Task: find the share of Te replaced by Se that gave TaVTe8 (P422) a formation energy of -0.328 eV/atom, to within 0.010 eV/atom. The calculations were done with PBE in VASP 6.6.1. Calculations were limited to the settings 0, 37.5, 50, 87.5 and 100 %.

The search started with a run at 0 %, which gave -0.210 eV/atom.

With the first run at the end of the available range and its result too high, every remaining candidate lay on one side. We took 50 % next and obtained -0.333 eV/atom. This was within the tolerance of the target, and the search ended after two runs.